The aim is to find the strain along [0001] under uniaxial stress at which Mg2TiGeO6 (R3) has an effective hole mass of 1.60 mₑ, within 0.01 mₑ. Method: LDA in SIESTA. The structures used here are PBEsol relaxations. The available settings are -0.8, 0, +0.8 and +1.6 %, and no others can be run.

Starting at 0 % gives 1.53 mₑ. Too low. One point gives no direction, so the next run is at +0.8 %, with 1.48 mₑ.

The last two results, joined by a straight line, hit the target at about -1.12 %. A run at -0.8 %, the nearest setting, gives 1.60 mₑ. The result lies within the tolerance, so no further run is needed.